Which of 14 crystals that contain sulfur has a maximum zone-centre phonon frequency without LO shift of 403.1 cm⁻¹, within 9.0 cm⁻¹? To answer this, PBE calculations in VASP were run for one candidate at a time.

The table below gives the known mean atomic mass of every candidate.

| candidate | mean atomic mass (u) |
|---|---|
| CdHg3SeS3 (Amm2) | 111.2 |
| LiAgSO4 (P6_3) | 30.1 |
| Pb4SeS3 (Cmmm) | 125.5 |
| Ag8SeS3 (Pm-3m) | 86.5 |
| Zn4CdTe2S3 (R3m) | 72.5 |
| PtPb3S8 (R-3m) | 89.4 |
| Cd2SnSeS2 (P3m1) | 81.1 |
| Hg4TeSe2S (P3m1) | 140.0 |
| K2S3 (Cmc2_1) | 34.9 |
| Hg4Te3S (P-4m2) | 152.2 |
| CuAu2TeS3I (Cm) | 101.0 |
| CaZnCdS3 (P3m1) | 52.3 |
| NiS (P4_2/mmc) | 45.4 |
| Zn2Hg2SeS3 (Pm) | 88.4 |

Earlier results for crystals that contain sulfur showed that those with a higher mean atomic mass mostly had a lower maximum zone-centre phonon frequency without LO shift. This trend guided the choice of candidates. The first candidate was PtPb3S8, with a calculated maximum zone-centre phonon frequency without LO shift of 322.3 cm⁻¹. Below target, so the search moved to a lower mean atomic mass: Zn4CdTe2S3 (72.5 u) gave 315.1 cm⁻¹. The rule of thumb failed for Zn4CdTe2S3, whose result lay further from the target. The mean atomic mass was therefore not the whole story, and the search proceeded. Since the value fell short of the target, CaZnCdS3 was chosen for its lower mean atomic mass of 52.3 u. Its result was 327.8 cm⁻¹. The result lay below the target. The next candidate, NiS, had a lower mean atomic mass (45.4 u) and gave 399.4 cm⁻¹. This was the crystal sought, and the search for 403.1 cm⁻¹ ended after four runs.